## Matching a wanted work function among films with (0001) faces

Among 13 films with (0001) faces, we search for one with a work function of 5.112 eV, within 0.050 eV, calculating each candidate in turn with r2SCAN in the unnamed plane-wave code. Earlier work has calculated the mean nearest-neighbour distance for all candidates. The table lists them.

```
candidate	crystal structure	film	mean nearest-neighbour distance (Å)
AlGa8Ni6(0001)	R-3	9.7 Å	2.400
Pt2Si3(0001)	P6_3/mmc	18.1 Å	2.439
BaMo3Se3(0001)	P6_3/m	11.2 Å	2.697
HfNi3(0001)	R-3m	12.7 Å	2.527
Hf5Sn6Pb4(0001)	–	13 Å, Pb at the surface	2.945
Ti3Ga(0001)	P6_3/mmc	16.1 Å	2.783
Ni3S2(0001)	R32	7.1 Å	2.204
Ti(0001)	hcp	9.2 Å	2.732
Co(0001)	hcp	6.0 Å	2.435
Cu(0001)	hcp	10.3 Å	2.520
Co3Ir2(0001)	–	10 Å, Ir at the surface	2.452
Cu3Sn(0001)	P6_3/mmc	6.4 Å	2.618
Cu3Ge(0001)	P6_3/mmc	12.5 Å	2.558
```

The search draws on a trend in earlier results for films with (0001) faces. Those with a larger mean nearest-neighbour distance mostly show a smaller work function.

First up is HfNi3(0001), yielding 4.597 eV. Too low. We turn to Co(0001), whose mean nearest-neighbour distance is smaller at 2.435 Å, and obtain 5.079 eV. With that, the search finds its crystal and ends.